## Search over share of Ba replaced by Sr for a chosen lattice parameter a of Ba2ZrSnO6 (P4/mmm)

At which share of Ba replaced by Sr does the lattice parameter a of Ba2ZrSnO6 (P4/mmm) come to 4.117 Å, within 0.003 Å? Calculations with r2SCAN in the unnamed plane-wave code answer this. The data set covers 0, 25, 50, 75 and 100 % and no intermediate settings.

The search opens with a run at 75 %, which gives 4.132 Å. This is too high, and one run does not show which way to go, so a second run follows at 100 %. It gives 4.115 Å. With the target of 4.117 Å met within the tolerance, the search ends.